## A wanted net spin moment per atom sought among crystals that contain iron

A net spin moment per atom of 0.5 μB, to within 0.1 μB, is the aim of a search among 10 crystals that contain iron. Candidates are calculated one at a time with PBE in GPAW. The crystal structures had been relaxed beforehand with PBEsol. For each candidate, the density of states near the Fermi level from earlier calculations is shown in the table.

```
candidate	DOS within 0.2 eV of the Fermi level (states/eV per atom)
FeNi3 (Cu3Au type)	0.7
Mn2FePd3 (Pmmm)	0.7
FeAu3 (C2/m)	0.7
La2MnFeO6 (R-3)	0.3
Fe2Co5Ni (P4/mmm)	1.1
SrFeO2 (P4/mmm)	0.5
MnFe3N (P4/mmm)	1.1
Fe3RuPb4 (R3)	0.6
Fe2NiPt (Pmmm)	0.6
FeCoCuPd (Pmmm)	0.8
```

Earlier results for crystals that contain iron show that a higher density of states near the Fermi level mostly goes with a larger net spin moment per atom. This is used to guide the choice.

The search starts with Fe2NiPt, giving 1.6 μB.

As the value is too high, La2MnFeO6 is calculated next, its density of states near the Fermi level being lower at 0.3 states/eV per atom. The result is 0.1 μB.

This is too low, so a crystal with a higher density of states near the Fermi level is taken next: SrFeO2, with 0.5 states/eV per atom. It gives 0.7 μB.

From the results so far and the rule that guided the search, the wanted crystal is expected to have a density of states near the Fermi level between 0.3 states/eV per atom and 0.5 states/eV per atom. No untried candidate falls in this range, so the search is ended here. The closest result was obtained for SrFeO2, with 0.7 μB.